Selecting from point defects in crystals that contain copper by change in volume per atom

This section searches 12 point defects in crystals that contain copper for one with a change in volume per atom of 2.8 %, within 0.2 %, calculating one candidate at a time with PBEsol in GPAW.

From earlier calculations, the distance to the site's neighbours of every candidate is already known, as listed below.

```json
[
  {"candidate": "NbCu3S4", "crystal structure": "P-43m", "defect": "Pb-doped, cell of 32 atoms", "mean distance to neighbours (Å)": 2.9245},
  {"candidate": "CeCu2SiGe", "crystal structure": "I4mm", "defect": "25% Ni", "mean distance to neighbours (Å)": 2.3447},
  {"candidate": "CuAu2Sn3", "crystal structure": "P-3m1", "defect": "25% Ag", "mean distance to neighbours (Å)": 2.7914},
  {"candidate": "Cu2HgSiSe4", "crystal structure": "I-4", "defect": "B-doped, cell of 32 atoms", "mean distance to neighbours (Å)": 2.0964},
  {"candidate": "CaHfCu7Hg3", "crystal structure": "Pm", "defect": "14.3% Ag", "mean distance to neighbours (Å)": 2.7773},
  {"candidate": "TaCu3S4", "crystal structure": "P-43m", "defect": "Co-doped, cell of 32 atoms", "mean distance to neighbours (Å)": 2.2563},
  {"candidate": "ScCuSe2", "crystal structure": "I-42d", "defect": "25% Cd", "mean distance to neighbours (Å)": 2.6210},
  {"candidate": "ZnCu2GeSe4", "crystal structure": "I-4", "defect": "Al-doped, cell of 32 atoms", "mean distance to neighbours (Å)": 2.4293},
  {"candidate": "Cu2As", "crystal structure": "P4/nmm", "defect": "25% P", "mean distance to neighbours (Å)": 2.5186},
  {"candidate": "NaCu4S4", "crystal structure": "P-3m1", "defect": "6.25% I", "mean distance to neighbours (Å)": 2.6916},
  {"candidate": "Ti2AlCu", "crystal structure": "Cmmm", "defect": "25% Zr", "mean distance to neighbours (Å)": 2.8048},
  {"candidate": "TiAl4Cu", "crystal structure": "I4/mmm", "defect": "Si-doped, cell of 24 atoms", "mean distance to neighbours (Å)": 2.6332}
]
```

Guiding the choice is a trend seen in earlier results for point defects in crystals that contain copper: a larger distance to the site's neighbours mostly goes with a larger change in volume per atom.

First comes CaHfCu7Hg3 with 14.3% Ag, whose change in volume per atom comes out as 3.4 %. For NaCu4S4 with 6.25% I, chosen for its smaller distance to the site's neighbours of 2.6916 Å after a result that was too high, the calculation gives 2.8 %. This is the crystal that was looked for, and the search ends here.